The search looks for the pressure that brings the volume per atom of LuH2 (fluorite) to 9.59 Å³ within 0.06 Å³, using PBEsol calculations in the unnamed plane-wave code. The available settings are 0, 2, 4 and 8 GPa. Runs at other settings are not possible.

The search starts at 0 GPa with a result of 10.16 Å³. The value is too high, and pressure lowers the volume per atom. The next setting is therefore 4 GPa, with a result of 9.78 Å³. Continuing in the same direction to 8 GPa gives 9.46 Å³. Neither of the neighbouring settings 4 GPa and 8 GPa gives a result within the tolerance, although 9.59 Å³ lies between their results. The nearer result is that of 8 GPa, 9.46 Å³. The target would be reached at about 6.4 GPa on a straight line between them.